Among 9 crystals that contain oxygen, I look for one whose minimum direct gap is 5.866 eV within 0.100 eV. Each candidate gets its own PBEsol calculation in GPAW 26.7.0. For each candidate, the mean nearest-neighbour distance from earlier calculations is:

```
candidate   structure  mean nearest-neighbour distance (Å)
KSn2BiO6       P4/mmm                                2.176
Mg3ZnSi2O8       R-3m                                1.790
KClO4            Pnma                                1.689
PbTe2O5        P2_1/c                                1.935
AlBO3            R-3c                                1.492
Ba3HfTi2O9     P4/mmm                                2.163
ZrSiO4          F-43m                                1.687
HfSiO4           P2_1                                1.685
Sc2O3           P-3m1                                2.093
```

Earlier results for crystals that contain oxygen show that those with a larger mean nearest-neighbour distance mostly have a smaller value of minimum direct gap. I use this to choose the next candidate. I start with KSn2BiO6, which gives 2.648 eV. Since this falls short, the next candidate should have a smaller mean nearest-neighbour distance. I choose HfSiO4, at 1.685 Å, and get 4.898 eV. The result is below the target. Next is AlBO3, with a smaller mean nearest-neighbour distance of 1.492 Å, which gives 5.914 eV. That matches the target of 5.866 eV within the tolerance, and I stop after three runs.